For ZrSi3O8 (R3m), we look for the pressure that brings the volume per atom to 20.12 Å³, within 0.02 Å³. The runs are done with PBE in VASP. Runs can only be done at 0, 0.5, 1, 1.5 and 2 GPa. Nothing in between is available.

The search begins at 0 GPa, with a result of 20.21 Å³.

We know that pressure lowers the volume per atom. With the value so far too high, the next setting to try is 1 GPa. It gives 20.04 Å³.

A straight line through the two latest runs crosses the target at about 0.53 GPa. The run at 0.5 GPa, nearest to this, gives 20.13 Å³.

This meets the tolerance, which ends the search after three runs.